### The mean nearest-neighbour distance of crystals that contain oxygen: a search for a wanted value

We now ask which of 10 crystals that contain oxygen has a mean nearest-neighbour distance of 2.1782 Å, within 0.0100 Å. The mean nearest-neighbour distance is calculated with PBEsol in the unnamed code, one candidate at a time.

We already know the mean atomic mass of each crystal, and the table gives these values.

| candidate | structure | mean atomic mass (u) |
|---|---|---|
| SiGeSn2O8 | P2 | 38.8 |
| Ba2LaTaO6 | R-3 | 69.1 |
| Sr2ZrPbO6 | Amm2 | 57.0 |
| HfSn3O8 | R-3m | 55.2 |
| ZrHfCO | P4/mmm | 74.4 |
| SrCaGe2O6 | P4/mmm | 36.9 |
| BaSrZr2O6 | I-42m | 50.3 |
| Co2O3 | R-3c | 33.2 |
| TaVO4 | Pmn2_1 | 49.3 |
| SrHfGa2O6 | Imm2 | 50.2 |

For crystals that contain oxygen, earlier results suggest a simple trend: the mean atomic mass and the mean nearest-neighbour distance tend to rise together, so a higher mean atomic mass mostly means a larger mean nearest-neighbour distance. We let this trend guide the search.

We begin with SiGeSn2O8, which gives 1.8520 Å. Since the value is too low, the next candidate should have a higher mean atomic mass. We take Ba2LaTaO6, with 69.1 u, which gives 2.1714 Å. This is close enough to the target, so we have found the crystal in question.